The task is to find the thickness of a film with (110) faces at which Fe (bcc) has a density of states near the Fermi level of 1.090 states/eV per atom, within 0.008 states/eV per atom, using PBEsol calculations in FLEUR. Before these calculations, the crystal structures had been relaxed with PBE. Here the choice is restricted: a run can be set up at 4, 8, 12 and 16 Å, but nowhere else.

The first run, at 16 Å, gives 1.048 states/eV per atom. A shortfall at the very edge of the range tells us where not to look. The search therefore continues on the one remaining side with 12 Å, which returns 1.085 states/eV per atom. That meets the target within the tolerance, so no further runs are needed.